## Finding the pressure that gives ZnBeGe2N4 (I-4) the minimum direct gap we want

At what pressure does the minimum direct gap of ZnBeGe2N4 (I-4) reach 4.869 eV, to within 0.008 eV? In this example we answer that question with HISS+SOC calculations in the unnamed code. Note for beginners: the structures were not relaxed with the same method. That step was done beforehand with r2SCAN. We are limited to a fixed set of settings here, namely 0, 1.5, 3 and 4.5 GPa, so no other values can be chosen.

We begin at 0 GPa, which gives 4.710 eV. Because the first run was already at an extreme setting and came out too low, only settings in the other direction remain. We therefore move to 3 GPa, which gives 4.816 eV. A linear estimate from the last two runs points to about 4.5 GPa. The nearest setting we can use is 4.5 GPa, and it gives 4.866 eV. This is within the tolerance, so the search ends here.

For reference, here are all of the runs from this example, in the order we made them.

| pressure (GPa) | minimum direct gap (eV) |
|---|---|
| 0 | 4.710 |
| 3 | 4.816 |
| 4.5 | 4.866 |